Out of 9 crystals of space group P3m1 that contain arsenic, which one has a volume per atom of 26.23 Å³ within 0.20 Å³? Candidates are calculated one at a time with GFN1-xTB in tblite to answer this.

Below are the candidates together with their mean atomic mass, which is known already.

```
candidate,mean atomic mass (u)
Al4GaInAs6,61.8
Al2Ga6As7P,64.2
Ga3As2P,65.0
GaIn2As3,87.4
Al3As2P,43.6
AlGa7As8,69.7
In3As2P,87.5
In4AsP3,78.4
Ga5SbAs6,76.7
```

Among crystals of space group P3m1 that contain arsenic, earlier results indicate that a higher mean atomic mass usually goes with a larger volume per atom. That trend is used to guide the search.

1. First up is Al3As2P, with a result of 21.51 Å³.
2. That is too low, so the next candidate should have a mean atomic mass that is higher: Ga5SbAs6, with 76.7 u. It gives 24.90 Å³.
3. The result is too low, so a crystal whose mean atomic mass is higher comes next. That is GaIn2As3 (87.4 u), which gives 26.10 Å³.

This is the one we were after, which ends the search after three runs.